Search among crystals that contain hafnium for a given band gap

Sought: a crystal, out of 11 crystals that contain hafnium, whose band gap is within 0.30 eV of 3.46 eV. Method: HSE06. Program: VASP. One candidate per run. The calculations used structures previously relaxed with r2SCAN. The following table gives the mean atomic mass, known beforehand, for every candidate.

| candidate | mean atomic mass (u) |
|---|---|
| Hf5Si3 (P6_3/mcm) | 122.1 |
| BaSrHf2O6 (Cmcm) | 67.8 |
| HfSiO4 (P-6m2) | 45.1 |
| HfPbO3 (P4mm) | 86.7 |
| CaHf2O5 (Cmcm) | 59.6 |
| HfMoN2 (P-3m1) | 75.6 |
| Sr2ZrHfP4 (P-1) | 71.1 |
| BaHfP2O8 (P-3m1) | 42.1 |
| ZrHfO4 (P-4m2) | 55.6 |
| ZrHfTi2O8 (Amm2) | 41.1 |
| HfTiO (P2/m) | 80.8 |

Trend for crystals that contain hafnium from earlier results: higher mean atomic mass, mostly smaller band gap. The search follows this trend.

The search begins with Hf5Si3, for which the calculated band gap is 0.00 eV. Since the result falls short of the target, the search turns to HfPbO3, whose mean atomic mass is lower, at 86.7 u. Its result is 3.26 eV. This crystal satisfies the tolerance for the target value 3.46 eV, which ends the search after two runs.